For BaCu2O2 (I4_1/amd), the strain along [001] under uniaxial stress is sought at which the mean nearest-neighbour distance comes to 2.018 Å, with a tolerance of 0.001 Å. Each run is a SevenNet-l3i5 calculation in SevenNet. Calculations are available only at 0, +1, +2 and +3 %.

The initial run is made at 0 % and gives 2.011 Å. It is known that stretching a crystal usually moves its atoms apart. Given a result that is too low, the search continued with +2 %, which gave 2.026 Å. A straight line through the previous two results crosses the target at about +0.9 %. Taking the nearest available setting, +1 %, yields 2.018 Å. With this result inside the tolerance, the search is complete.

For reference, the runs described above are listed below in the sequence in which they were made.

<table>
<tr><th>strain (%)</th><th>mean nearest-neighbour distance (Å)</th></tr>
<tr><td>0</td><td>2.011</td></tr>
<tr><td>2</td><td>2.026</td></tr>
<tr><td>1</td><td>2.018</td></tr>
</table>